Target: a maximum zone-centre phonon frequency without LO shift of 357.1 cm⁻¹ for LaAl3Au (I4mm), within 2.0 cm⁻¹. The pressure is varied. Runs use PBEsol in GPAW. Runs are available only at 0, 1.5, 3 and 6 GPa.

Run 1 at 0 GPa gives 349.4 cm⁻¹. First run: extreme setting, value too low. Remaining settings lie on one side. Run at 3 GPa gives 366.9 cm⁻¹. A linear estimate from the last two runs puts the target at about 1.3 GPa. The next run is at 1.5 GPa, the nearest setting. Result: 358.4 cm⁻¹. This meets the target of 357.1 cm⁻¹. No further runs.